The question here is at which pressure the lattice parameter a of NbBi2O6 (Pbca) comes within 0.006 Å of 5.396 Å. I answered it with r2SCAN calculations in the unnamed plane-wave code. Only the settings 0, 5, 10 and 20 GPa are open to calculation here.

My first run was at 20 GPa, and the result is 5.271 Å. The current value is too low. From physics, pressure usually shortens the lattice parameters. The next setting is therefore 10 GPa, and there the value is 5.320 Å.

Drawing a straight line through the last two points puts the target at about -5.5 GPa. At 0 GPa, the closest available setting, the result is 5.398 Å. The result meets the target of 5.396 Å within the tolerance, so the search ends after three runs.